This search looks for the biaxial strain in the (001) plane at which the density of Ge4TeSe2S (Pm) comes to 5.19 g/cm³, within 0.01 g/cm³, using rev-vdW-DF2 in VASP. The available runs cover -0.5, 0, +0.5 and +1 % and no other settings.

Starting at 0 %, the calculation gives 5.23 g/cm³.

The value so far is too high. Since stretching a crystal usually lowers its density, the search moves to +0.5 %, which gives 5.19 g/cm³. The target of 5.19 g/cm³ is met within the tolerance, so no further run is needed.